At what pressure does the mean nearest-neighbour distance of Mg2Pb (antifluorite) reach 2.940 Å, within 0.006 Å? Calculations with PET-OMat-S in UPET answer the question. The calculations could be run only at 0, 2, 4 and 6 GPa.

We start at 4 GPa. The result is 2.898 Å.

The result is too low. Basic physics says that pressure usually brings the atoms closer together. This makes 2 GPa the sensible next setting. It returns 2.939 Å.

That is within the tolerance, so the search ends here.